This search determines the pressure that brings the lattice parameter c of TaInN2O (C2/m) to 5.3998 Å, within 0.0040 Å. Calculations use PET-OMat-S and are performed in UPET. Runs are available only at the following settings: 0, 3, 6 and 12 GPa.

At 0 GPa, the calculated value is 5.4398 Å.

The current result is too high. It is known that pressure usually shortens the lattice parameters. Accordingly, 6 GPa is chosen next. Result: 5.4000 Å.

The tolerance is met. No further runs are made.